# Adjusting shear strain between [1-100] and [11-20] to reach a set minimum direct gap for HfSeS (P3m1)

At which shear strain between [1-100] and [11-20] does the minimum direct gap of HfSeS (P3m1) come to 1.179 eV, within 0.020 eV? This is determined by calculations with LDA in Quantum ESPRESSO. The crystal structures were relaxed with PBE+D3(BJ) beforehand. Calculations are restricted to the settings 0, +1.5, +3 and +4.5 %.

Run 1 at 0 %: 1.516 eV.

Setting +3 % was chosen next. The first run, at the end of the available range, had given a value above the target, which leaves only settings on one side. The run with +3 % gives 1.290 eV.

The last two runs, joined by a straight line, point to roughly +4.5 %. Run at +4.5 %: 1.173 eV.

That meets the target of 1.179 eV within the set tolerance, so no further runs are needed.